Which pressure brings the lattice parameter b of CaIrO3 (Cmcm) to 9.47 Å? We accept anything within 0.02 Å. To find out, we run PET-OMat-S in UPET. The catch is that runs exist for 0, 4, 8, 12 and 16 GPa and for nothing in between.

Start with 0 GPa. The value comes out at 9.86 Å. Right now we are too high. From physics, pressure usually shortens the lattice parameters. So the next run should use 8 GPa. That run gives 9.65 Å. Use the last two points for a linear estimate. That gives about 14.9 GPa. The available setting nearest to it is 16 GPa, with 9.48 Å. That is close enough to the target. The search took three runs.

Below is the full list of runs. Each row is one run, in the order it was made.

| pressure (GPa) | b (Å) |
|---|---|
| 0 | 9.86 |
| 8 | 9.65 |
| 16 | 9.48 |